# Mean nearest-neighbour distance across crystals that contain mercury

This entry looks for a mean nearest-neighbour distance of 3.1200 Å, to within 0.0400 Å, among 12 crystals that contain mercury, calculating one candidate at a time with MACE-MPA-0 in MACE 0.3.16. Candidates and their known mean atomic mass:

| candidate | structure | mean atomic mass (u) |
|---|---|---|
| Hg5Te2SeS2 | I4mm | 140.12 |
| V2HgS4 | spinel | 61.53 |
| HgSnPb4Te6 | P-3m1 | 159.47 |
| Hg2SbBr | P3m1 | 150.71 |
| Ga2HgPb2O6 | R-3m | 77.31 |
| Ba2ZnHgO4 | P2 | 75.58 |
| HgPbO3 | R-3c | 91.16 |
| Cu2HgSnSe4 | I-42m | 95.28 |
| MgHgSi2S6 | R3 | 47.34 |
| CuHgPb2O4 | P4/mmm | 92.82 |
| Hg2BiBr | R-3m | 172.52 |
| CdHg4TeS4 | R3m | 117.06 |

Earlier results for crystals that contain mercury show that those with a higher mean atomic mass mostly have a larger mean nearest-neighbour distance. This guides the choice among the candidates.

The search starts with Hg5Te2SeS2, whose mean nearest-neighbour distance comes out at 2.8005 Å. Below target, so the next pick is Hg2BiBr, whose mean atomic mass, 172.52 u, is higher. Result: 3.1037 Å. Close enough to 3.1200 Å. This crystal is the one, found after two runs.